We want the change in volume per atom of LuNbO4 (P-4m2) to come to -4.0 %, give or take 0.2 %, by changing the pressure. Each run is a calculation with PET-OMat-S in UPET 0.3.1. Only the following settings are available for runs: 2.5, 5, 7.5 and 10 GPa.

The first run, at 10 GPa, gives -5.1 %. An initial calculation at the limit of the range gave a value below the target. Only settings in one direction are therefore left, and 5 GPa follows with -2.8 %. If the value changes linearly, the target lies at about 7.6 GPa. So we take 7.5 GPa, the nearest setting, and find -4.0 %. That is within the tolerance, and the search is complete.